## Worked exercise: searching films with (0001) faces for a given surface energy

Among 12 films with (0001) faces, one with a surface energy of 0.870 J/m², within 0.060 J/m², is to be found. Candidates are calculated one by one with CHGNet 0.3.0 in the chgnet package. We start from known values. The mean nearest-neighbour distance of each candidate has been calculated before, and the table shows the results.

| candidate | crystal structure | film | mean nearest-neighbour distance (Å) |
|---|---|---|---|
| VSi2(0001) | P6_422 | 6.3 Å | 2.50 |
| SiO2(0001) | P3_221 | 7.4 Å | 1.59 |
| Fe3Co2(0001) | R-3m | 12.3 Å | 2.39 |
| Fe2O3(0001) | R-3c | 8.8 Å | 1.94 |
| Zn(0001) | hcp | 10.2 Å | 2.66 |
| Y2O3(0001) | P-3m1 | 11.6 Å | 2.29 |
| Ti(0001) | hcp | 11.5 Å | 2.78 |
| Mn3Ir(0001) | P6_3/mmc | 6.0 Å | 2.51 |
| Co3Ir(0001) | P6_3/mmc | 8.2 Å | 2.47 |
| Si3N4(0001) | P6_3/m | 5.8 Å | 1.68 |
| Ti2O3(0001) | R-3c | 4.7 Å | 1.88 |
| In2O3(0001) | R-3c | 7.4 Å | 2.09 |

For films with (0001) faces, earlier results suggest that the surface energy tends to be lower when the mean nearest-neighbour distance is larger. We let this guide the search.

Our first choice is SiO2(0001), which gives 2.151 J/m².

This is too high, so we turn to a crystal with a larger mean nearest-neighbour distance: Fe3Co2(0001), with 2.39 Å. It gives 1.558 J/m².

Since the value is too high, we look for a larger mean nearest-neighbour distance. Ti(0001), at 2.78 Å, gives 0.625 J/m².

From a straight line through the last two results we estimate a mean nearest-neighbour distance of 2.68 Å. The nearest candidate left is Zn(0001), with 2.66 Å, giving 0.252 J/m².

The result for Zn(0001) moved away from the target, against the rule of thumb. So the mean nearest-neighbour distance is not all that counts, and we continue. We are below the target, so we move to VSi2(0001), with a smaller mean nearest-neighbour distance of 2.50 Å. Its result is 0.849 J/m².

That matches the target of 0.870 J/m², and the search is complete.